Search for a prescribed density among crystals of space group C2/m that contain oxygen

Using the unnamed code with PBE+D3(BJ), we screen 9 crystals of space group C2/m that contain oxygen one by one for a density of 8.54 g/cm³ within 0.09 g/cm³. For guidance, the mean atomic mass of each candidate is listed:

```
candidate,mean atomic mass (u)
MgZnH4O4,15.8
HfWSi2O8,45.5
Hf3GeO8,61.3
MgCdH4O4,20.5
ZrHfSi2O8,37.8
Li2Nb4O11,33.0
Co5BiO12,38.6
HfTaSi2O8,45.3
Ga4GeO8,36.9
```

For crystals of space group C2/m that contain oxygen, earlier results link a higher mean atomic mass mostly to a higher density. This guides the selection.

First, Li2Nb4O11 is calculated: 4.12 g/cm³. Too low. A higher mean atomic mass is needed, so Hf3GeO8 (mean atomic mass 61.3 u) is calculated, giving 8.56 g/cm³. This is the crystal sought, found after two runs.